Control of the band gap of ScAlN2 (I4_1/amd) by the biaxial strain in the (001) plane

For ScAlN2 (I4_1/amd), we search for the biaxial strain in the (001) plane that gives a band gap of 0.855 eV, within 0.008 eV, using PBEsol as implemented in FLEUR MaX-R8.1. We compute this quantity only at -0.8, 0, +0.8 and +1.6 %.

Starting at +1.6 %, we obtain a value of 0.931 eV.

The search starts at one end of the range, where the value turns out too high. The remaining settings all lie on one side, and the run with +0.8 % returns 0.909 eV.

Drawing a straight line through the two latest results places the target at about -1.16 %. At the nearest setting, -0.8 %, we find 0.832 eV.

The straight line through the two most recent points crosses the target at roughly -0.32 %. Running at 0 %, as close as the settings allow, gives 0.870 eV.

The search ends without a match. Setting 0 % gives the closest result, 0.870 eV, while the target of 0.855 eV falls between the values for -0.8 % and 0 %. Interpolating linearly, we estimate that the target corresponds to about -0.32 %.

The complete set of runs, in the order we ran them, is as follows.

```
strain (%)  band gap (eV)
1.6                 0.931
0.8                 0.909
-0.8                0.832
0                   0.870
```